This search looks for the strain along [11-20] under uniaxial stress at which W4TeS7 (P3m1) has a uniaxial stress of −3.307 GPa, within 0.600 GPa. Each run uses GFN1-xTB in tblite. Runs are available only at -3, -1.5, +1.5 and +3 %.

The search starts at +1.5 %. The result is 2.919 GPa. So far the result is too high. Because more stretching needs more tensile stress, the search moved to −1.5 %. That run gave −3.430 GPa. The target of −3.307 GPa is reached within the tolerance. The search ends here after two runs.